### Looking through crystals of space group F-43m that contain copper to match a required formation energy

This search looked for a crystal among 10 crystals of space group F-43m that contain copper with a formation energy of -0.26 eV/atom, within 0.02 eV/atom. The formation energy was computed one candidate at a time, with PBE in GPAW 26.7.0. For each candidate, the mean nearest-neighbour distance was known from earlier calculations. The values were as follows.

```
candidate  mean nearest-neighbour distance (Å)
InCuPtSn                                2.9149
Cu2AgSn                                 2.7744
AlCu2Ag                                 2.6426
AlNiCu2                                 2.5088
CoCuAgSn                                2.7205
TiCu2Au                                 2.6756
TiNiCu2                                 2.5481
TiCu2Pt                                 2.6378
GaCu2Ag                                 2.6516
InCu2Ag                                 2.7508
```

For crystals of space group F-43m that contain copper, earlier results had shown that a larger mean nearest-neighbour distance mostly went with a higher formation energy. The next candidate was chosen with this in mind.

I started with TiNiCu2, which gave -0.16 eV/atom.

To bring the value down, a candidate with a smaller mean nearest-neighbour distance was needed. The choice was AlNiCu2, at 2.5088 Å, and its result was -0.26 eV/atom.

The result was within the tolerance, so this crystal was the one looked for.